Among 13 crystals of space group Cmc2_1, I search for a formation energy of −2.9457 eV/atom within 0.0900 eV/atom, using r2SCAN in VASP for one candidate after another.

The table gives the known mean atomic mass of each candidate.

```
candidate   mean atomic mass (u)
NbAlO4                        31
RbKS3                         44
BaSrSnO4                      58
BaNiF4                        45
Ba2YInSe5                     97
Cs2Te3                       130
RbKTe3                       101
Zn2CdSe3                      80
RbKSe3                        72
Pd3PtSi4                      78
AlGa2N3                       35
MgZn2TeSe2                    73
Cd3Se2S                       88
```

In earlier results for crystals of space group Cmc2_1, the formation energy mostly rises with the mean atomic mass, so a higher mean atomic mass points to a higher formation energy. I picked candidates on that basis.

Starting with Cd3Se2S, I obtain a formation energy of −0.7627 eV/atom. Too high, so next comes AlGa2N3 with a lower mean atomic mass of 35 u, giving −1.0164 eV/atom. Since the value is above the target, I choose NbAlO4, whose mean atomic mass is lower at 31 u. Its result is −2.9193 eV/atom. It matches the target of −2.9457 eV/atom, so the search ends with this crystal.